**Finding the biaxial strain in the (100) plane that gives TiO2 (P4_2/mnm) a chosen volume per atom**

This part searches for a value of the biaxial strain in the (100) plane that brings the volume per atom of TiO2 (P4_2/mnm) to 10.27 Å³. Results within 0.03 Å³ count as a match. The method is PET-MAD-S 1.6, and the program is UPET 0.3.1. The set of possible settings is -3, -1.5, 0, +1.5 and +3 %, and no others can be run.

I started at 0 %. This gives 10.40 Å³. So far the result is too high. Since stretching a crystal usually gives it more volume, the next setting should be -1.5 %. The run with -1.5 % gives 10.28 Å³. This meets the target of 10.27 Å³. The answer is -1.5 %, with 10.28 Å³. It took two runs in total.